Finding the pressure that gives ReMoS4 (P-6m2) the wanted volume per atom

The question for ReMoS4 (P-6m2) is which pressure puts its volume per atom at 16.96 Å³, allowing 0.03 Å³ either way. We find out with rev-vdW-DF2 calculations in VASP 6.6.1. Only the settings 0, 0.5, 1, 1.5 and 2 GPa were available for the calculations.

The first run, at 0 GPa, gives 17.65 Å³. The value so far is too high. Since pressure lowers the volume per atom, the next setting should lie on the side that corrects this, so we try 0.5 GPa, which gives 17.44 Å³. A straight line through the last two runs reaches the target at about 1.64 GPa. The nearest available setting is 1.5 GPa, which gives 17.10 Å³. The straight line through the last two points meets the target at roughly 1.91 GPa. At 2 GPa, the closest available setting, the result is 16.95 Å³. With this result inside the tolerance, we can stop the search.

The runs discussed so far are summarised below in the order in which they were performed.

```
pressure (GPa)  volume per atom (Å³)
0                              17.65
0.5                            17.44
1.5                            17.10
2                              16.95
```